The question is at which share of Ba replaced by Sr the density of BaAlGeH (P3m1) reaches 4.190 g/cm³, within 0.030 g/cm³. Calculations with PET-OMAD-S in UPET 0.3.1 are used to answer it. Only the settings 0, 33.3, 66.7 and 100 % were available for the calculations.

At 0 %, the result was 4.760 g/cm³. Because the first run was made at the extreme setting and its result was too high, the search can proceed in one direction only. The run at 33.3 % followed and gave 4.572 g/cm³. The result moved towards the target without reaching it. A run further on, at 100 %, gave 4.172 g/cm³. The target is thus met within the tolerance, and the search concludes.

The runs described above are listed below in the order in which they were carried out.

| share replaced (%) | density (g/cm³) |
|---|---|
| 0 | 4.760 |
| 33.3 | 4.572 |
| 100 | 4.172 |